Setting the uniaxial stress of Cs2Sn4Br5Cl5 (Cm) through control of strain along [100] under uniaxial stress

The question addressed here is at which strain along [100] under uniaxial stress the uniaxial stress of Cs2Sn4Br5Cl5 (Cm) equals -0.126 GPa to within 0.030 GPa. Calculations with PBE in GPAW are used to answer it. The available runs are restricted to the settings -2.4, -1.2, +1.2 and +2.4 %.

Starting at +2.4 %, the calculation returns 0.249 GPa. It is known that more stretching needs more tensile stress. With the present value too high, the appropriate next setting is +1.2 %, and it gives 0.135 GPa.

A straight line through the last two runs reaches the target at about -1.5 %. The nearest available setting is -1.2 %, which gives -0.146 GPa. The value is within the tolerance of the target, so the search stops here, after three runs in total.

A record of all runs, in the sequence performed, is given in the table below.

| strain (%) | uniaxial stress (GPa) |
|---|---|
| 2.4 | 0.249 |
| 1.2 | 0.135 |
| -1.2 | -0.146 |